### Finding the pressure that gives In2HgTe4 (I-4) the wanted density

The question here is at which pressure the density of In2HgTe4 (I-4) reaches 7.30 g/cm³, within 0.04 g/cm³. I answer it with calculations using PBEsol in the unnamed code. Runs are possible only at the following settings: 0, 0.9, 2.1 and 4.5 GPa.

First run: at 0 GPa, the value is 6.49 g/cm³. The value so far is too low. Since pressure raises the density, the next run moves to 0.9 GPa, which gives 6.69 g/cm³. Linearly, the last two runs point to about 3.64 GPa. The run at 4.5 GPa, as close as the settings allow, gives 7.29 g/cm³. That is close enough to the target of 7.30 g/cm³, and the search stops after three runs.